The task is to find the pressure at which Si2GeSnO8 (Pm) has a minimum direct gap of 2.154 eV, to within 0.020 eV. The calculations use PBE in Quantum ESPRESSO 7.5. The data set covers the settings 0, 2.5, 5 and 7.5 GPa and no others.

At 0 GPa, the starting point, the result is 2.028 eV.

Run one used an extreme setting and fell short of the target. With only one direction left to try, 2.5 GPa came next and gave 2.153 eV. This is within the tolerance, so the search ends here.